The task is to find, among 9 films that contain titanium, one whose density of states near the Fermi level is 0.514 states/eV per atom within 0.020 states/eV per atom. Calculations use PBEsol in GPAW, one crystal at a time.

For each candidate, the mean nearest-neighbour distance from earlier calculations is as follows.

| candidate | crystal structure | film | mean nearest-neighbour distance (Å) |
|---|---|---|---|
| TiVSi2Ge2(100) | C2 | 6.3 Å | 2.5093 |
| ZrTi2Si6(100) | – | 7 Å, Zr at the surface | 2.4928 |
| TiTa2C3(10-10) | P-3m1 | 8.1 Å | 2.0558 |
| ZrTiSi4(001) | P2/c | 4.3 Å | 2.4610 |
| TiZn3(111) | Cu3Au type | 6.7 Å | 2.6805 |
| TiRh(11-20) | R-3m | 5.9 Å | 2.5269 |
| TiTaSi2(11-20) | P-6m2 | 5.8 Å | 2.5238 |
| Ti2WGe6(001) | C222 | 20.1 Å | 2.6091 |
| ZrTi3(0001) | P6_3/mmc | 7.0 Å | 2.8230 |

Among films that contain titanium, a larger mean nearest-neighbour distance has mostly gone with a higher density of states near the Fermi level in earlier results, and the choice follows this.

First: TiTaSi2(11-20), with a density of states near the Fermi level of 0.777 states/eV per atom.

Above the target. A smaller mean nearest-neighbour distance is tried with ZrTiSi4(001) (2.4610 Å), which gives 0.498 states/eV per atom.

With this result the search is complete: this crystal meets 0.514 states/eV per atom.